Our target is a volume per atom of 10.65 Å³ for TiWO4 (Pmmm), within 0.03 Å³. We vary the biaxial strain in the (100) plane and calculate each setting with PBEsol in VASP. Here the calculation accepts only a few settings, namely -1.5, 0, +1.5 and +3 %.

At +1.5 %, our first run yields 11.00 Å³.
The value so far is too high. Since stretching a crystal usually gives it more volume, we move to 0 %, which gives 10.81 Å³.
The last two runs, joined by a straight line, put the target at about −1.3 %. We take −1.5 % as the nearest setting and find 10.64 Å³.
With this value inside the tolerance, the search is complete after three runs.